# Which of the crystals that contain yttrium reaches the wanted band gap

Task: among 15 crystals that contain yttrium, find one whose band gap is 1.92 eV, within 0.10 eV. The band gap comes from PBE calculations in GPAW, done one at a time. For each candidate, the formation energy is already known from previous calculations. The table lists these values.

\begin{tabular}{lr}
\hline
candidate & formation energy (eV/atom) \\
\hline
YTiSO2 (P4/mmm) & -2.3667 \\
YAl2InO6 (R32) & -2.6975 \\
LiYGa4 (P-6m2) & -0.4978 \\
Y2AlGe2Sn (C2/m) & -0.5929 \\
YTaGa6 (I4mm) & -0.3041 \\
YTaNbAlO8 (P2) & -2.9690 \\
Y2C2N4O (C2/c) & -1.2872 \\
Y4MgZnSe8 (F-43m) & -1.6274 \\
Y3Sc2AlN6 (P2/m) & -1.5512 \\
LaYCr2O6 (P4/mmm) & -2.5950 \\
YP (rock salt) & -1.6845 \\
Y2ZnP2Br2 (R3m) & -1.1788 \\
Y2Se2S (P-6m2) & -1.7388 \\
YRh (CsCl type) & -0.8483 \\
Y2O3 (P6/mmm) & -3.3915 \\
\hline
\end{tabular}

In crystals that contain yttrium, as earlier results show, the band gap mostly falls as the formation energy rises: a higher formation energy goes with a smaller band gap. This guides the search.

The search starts with YTaGa6, which gives 0.00 eV. Too low. The search moves to a lower formation energy and takes Y2Se2S (-1.7388 eV/atom). Its result is 0.91 eV. Joining the last two results by a straight line suggests a formation energy of about -3.3312 eV/atom. Y2O3, at -3.3915 eV/atom, is the nearest remaining candidate and gives 1.89 eV. That settles it: this is the crystal that was looked for.